Candidates from 10 crystals of three elements are calculated one by one with LDA in Quantum ESPRESSO 7.5 until one has an electronic permittivity of 3.9 within 0.2.

The band gap of each candidate, known from earlier calculations, is listed below.

| candidate | structure | band gap (eV) |
|---|---|---|
| Li4IBr3 | Pm-3m | 4.8 |
| LiAlO2 | R-3m | 6.8 |
| YAlN2 | P3m1 | 1.9 |
| Hf5SiN8 | I-4 | 1.8 |
| InAlN2 | R-3m | 2.0 |
| Li4I3Br | Pm-3m | 4.0 |
| TiPtSi | half-Heusler | 0.9 |
| YClO | P4/nmm | 4.7 |
| BaHF | half-Heusler | 3.4 |
| SiSn3C4 | P-43m | 1.7 |

Earlier results for crystals of three elements show that those with a larger band gap mostly have a lower electronic permittivity, which guides the choice.

1. LiAlO2 comes first and gives 3.1.
2. This is too low, so a crystal with a smaller band gap follows: Li4IBr3 (4.8 eV), which gives 3.9.

The search therefore ends here, with this crystal as the one sought.